This section describes a search: at which biaxial strain in the (010) plane does the effective electron mass of ScAlN2 (Cm) come to 1.14 mₑ, within 0.01 mₑ? The calculations were done with PBEsol, using SIESTA 5.4.2. Before these calculations, the structures were relaxed with a different method, r2SCAN. We can run the calculation at -1.5, -1, -0.5 and 0 %, and at no other setting.

The first run, at 0 %, gives 1.05 mₑ. Because the first run already sat at the end of the range and came out too low, every remaining setting lies on one side of it. We therefore continued with -0.5 % and obtained 1.07 mₑ. The last step went the right way but not far enough, so we go on to -1 %. It gives 1.10 mₑ. The last two points, joined by a straight line, suggest about -1.67 %. We take the nearest available setting, -1.5 %, which gives 1.14 mₑ. This is within the tolerance, so the search ends here.